I used PET-MAD-S 1.6 in UPET 0.3.1 to find which of 10 crystals that contain nitrogen reaches a transverse speed of sound of 3.25 km/s. The tolerance was 0.10 km/s, and each run covered one candidate. Below is the mean atomic mass of each candidate, known before the search.

| candidate | structure | mean atomic mass (u) |
|---|---|---|
| ScTi2N3 | Immm | 30.45 |
| Sc5GaN6 | Cm | 31.55 |
| ZrW2N3 | Cmc2_1 | 83.49 |
| Ti2MoN3 | P-3m1 | 38.95 |
| WMoP3N | Cm | 64.45 |
| Y2Sc3N5 | Immm | 38.27 |
| Ti2TaNbN4 | Cmmm | 53.20 |
| Ga5InN6 | P4/mmm | 45.62 |
| AlGaBiN | Pmm2 | 79.92 |
| Sr3BiN | Pm-3m | 97.17 |

Earlier results for crystals that contain nitrogen show that those with a higher mean atomic mass mostly have a lower transverse speed of sound. I used that to choose among the candidates.

Y2Sc3N5 came first. Its transverse speed of sound is 5.23 km/s.

Too high, so I picked AlGaBiN, whose mean atomic mass is higher at 79.92 u. Its result is 2.02 km/s.

The last two results, on a straight line, reach the target at a mean atomic mass near 63.96 u. Among the candidates left, WMoP3N is nearest with 64.45 u. It comes out at 3.85 km/s.

The short answer is that the search found nothing. In total it took three runs. Based on what we computed and on the search rule, the mean atomic mass we need lies between 64.45 u and 79.92 u. I went through the candidates we had not tried yet. None of them has a mean atomic mass in that range. The best we got was 3.85 km/s, for WMoP3N.